The task is to find the biaxial strain in the (110) plane that brings the mean nearest-neighbour distance of HfSi2SnO8 (I-4m2) to 1.7397 Å. A deviation of up to 0.0006 Å is accepted. We use PBE in GPAW. The available settings are 0, +1, +2 and +3 %. No others can be used.

At 0 %, the first run yields 1.7313 Å. The value so far is too low. It is known that stretching a crystal usually moves its atoms apart. The next run therefore used +1 % and gave 1.7355 Å.

Drawing a straight line through the last two results gives about +2.0 %. The run at +2 %, the nearest setting, yields 1.7396 Å. The value falls within the tolerance. The search took three runs in all.